Using VASP at the PBE level, I search for the biaxial strain in the (0001) plane that brings the effective hole mass of LaAl2BiO6 (R32) to 1.85 mₑ, with a tolerance of 0.01 mₑ. The settings available to me were -0.75, 0, +0.75 and +1.5 %, and I have no results in between.

At +1.5 %, the first calculation yields 1.74 mₑ.

My first result, obtained at one limit of the settings, was below the target. With only one direction left to explore, I ran +0.75 % next and obtained 1.80 mₑ.

Drawing a straight line through the two most recent results, I place the target at about +0.12 %. The calculation at 0 %, the closest setting available, yields 1.85 mₑ.

The result agrees with 1.85 mₑ within the tolerance, which concluded the search. In total I made three runs.